### Finding a crystal with the required mean nearest-neighbour distance among crystals of space group I4/mmm that contain platinum

Task: among 8 crystals of space group I4/mmm that contain platinum, identify one whose mean nearest-neighbour distance is 2.5006 Å to within 0.0070 Å. The mean nearest-neighbour distance is obtained with EAM calculations in LAMMPS, one crystal at a time.

Each candidate's mean atomic mass is already available and is listed here.

| candidate | mean atomic mass (u) |
|---|---|
| Ni3Pt2 | 113.2 |
| Fe2NiPt5 | 143.2 |
| CuPt3 | 162.2 |
| Al2Ni5Pt | 67.8 |
| TiPt8 | 178.7 |
| FePd4Pt3 | 133.3 |
| AgPt3 | 173.3 |
| AuPt3 | 195.6 |

Earlier results for crystals of space group I4/mmm that contain platinum show that those with a higher mean atomic mass mostly have a larger mean nearest-neighbour distance. This guides the choice. Starting with AgPt3, the calculated mean nearest-neighbour distance is 2.7699 Å. Too high. We therefore take Ni3Pt2, whose mean atomic mass is lower (113.2 u), and obtain 2.5009 Å. That matches the target within the tolerance, and the search is complete after two runs.